Screening point defects in crystals that contain mercury for a target change in volume per atom

Goal: find a crystal among 9 point defects in crystals that contain mercury with a change in volume per atom of −0.67 % ± 0.10 %. Each candidate gets its own r2SCAN run in the unnamed plane-wave code. From earlier calculations, the distance to the site's neighbours of each candidate is already known:

```
candidate      crystal structure                                                               defect  mean distance to neighbours (Å)
Ag2HgSiTe2Se2                 C2                                           Zn-doped, cell of 32 atoms                            2.645
Zn3HgS4                    P-4m2  Sb-doped, +1.2% biaxial strain in the (001) plane, cell of 32 atoms                            2.727
ZnCdHgS3                      Cm                                           Se-doped, cell of 36 atoms                            2.624
HgPt2Se3                   P-3m1                                                             12.5% Au                            2.639
HgSe                 zinc blende                                           Au-doped, cell of 32 atoms                            2.570
Ag2HgGeTe3S                   Cm                                            P-doped, cell of 32 atoms                            2.376
LaHg2                     P6/mmm   Sr-doped, −3% biaxial strain in the (0001) plane, cell of 36 atoms                            3.530
Ag2HgSnSe2S2                  C2                                           As-doped, cell of 32 atoms                            2.551
HgS                  zinc blende                                           Cl-doped, cell of 32 atoms                            2.904
```

The choice leans on earlier results for point defects in crystals that contain mercury, where a larger distance to the site's neighbours has mostly meant a larger change in volume per atom.

Sb-doped Zn3HgS4 goes first and comes out at 1.85 %. That's too high, so next is a crystal with a smaller distance to the site's neighbours: P-doped Ag2HgGeTe3S, at 2.376 Å. It gives −0.65 %. That matches the target of −0.67 %, and the search is done after two runs.